### Searching crystals of two elements for a target minimum optical phonon frequency

The question here is which of the 12 crystals of two elements comes to a minimum optical phonon frequency of 47.23 cm⁻¹, to within 8.00 cm⁻¹. Calculations are done one candidate at a time, with MACE-MPA-0 in MACE 0.3.16. Previous calculations supply the bulk modulus of each candidate, shown in the table that follows.

| candidate | structure | bulk modulus (GPa) |
|---|---|---|
| Ta3W4 | C2/m | 306.80 |
| CoMo2 | Fmmm | 241.00 |
| Co3Cu2 | Immm | 168.09 |
| Fe3Cu5 | Pmm2 | 134.85 |
| WSi2 | I4/mmm | 311.50 |
| Fe4Ni | R-3m | 169.97 |
| WP | WC type | 312.31 |
| Fe3Ni2 | C2/m | 167.87 |
| CuRu5 | P-6m2 | 278.44 |
| CuAg | P2_1/m | 99.17 |
| Pd3Se2 | R32 | 64.49 |
| ZrPb2 | Cmcm | 72.01 |

Among crystals of two elements, a higher bulk modulus has mostly gone with a higher minimum optical phonon frequency in earlier results. The search used this as a guide.

Starting with Fe3Ni2, the calculated minimum optical phonon frequency is 115.82 cm⁻¹. As the result exceeds the target, the next candidate has a lower bulk modulus. ZrPb2 (72.01 GPa) yields 30.82 cm⁻¹. On a linear estimate the target corresponds to a bulk modulus of about 90.52 GPa. Among those left, CuAg lies closest with 99.17 GPa. Its result is 46.56 cm⁻¹. That matches 47.23 cm⁻¹ closely enough, so the search stops after three runs.